We search 11 crystals of two elements for one with an electronic permittivity of 2.25 within 0.10, calculating the electronic permittivity with PBEsol in Quantum ESPRESSO for one candidate at a time. A relaxation with PBE provides the crystal structures used here.

Earlier calculations provide the band gap for every candidate, as the following table shows.

```json
[
  {"candidate": "Al2O3 (R-3c)", "band gap (eV)": 5.8},
  {"candidate": "AlN (zinc blende)", "band gap (eV)": 3.2},
  {"candidate": "SiO2 (rutile)", "band gap (eV)": 5.0},
  {"candidate": "SnO2 (I4_1/amd)", "band gap (eV)": 1.2},
  {"candidate": "BN (zinc blende)", "band gap (eV)": 4.3},
  {"candidate": "KCl (rock salt)", "band gap (eV)": 4.9},
  {"candidate": "Si3N4 (I-43d)", "band gap (eV)": 3.9},
  {"candidate": "NaF (rock salt)", "band gap (eV)": 6.0},
  {"candidate": "CaF2 (fluorite)", "band gap (eV)": 6.9},
  {"candidate": "GaP (zinc blende)", "band gap (eV)": 1.5},
  {"candidate": "TiO2 (Fd-3m)", "band gap (eV)": 3.2}
]
```

For crystals of two elements, earlier results link a larger band gap to a lower electronic permittivity in most cases, which directs the search.

The search begins with GaP, which yields 10.97.

Being above the target, this points to a crystal with a larger band gap, and CaF2, at 6.9 eV, yields 2.28.

CaF2 meets the target with 2.28, after two runs.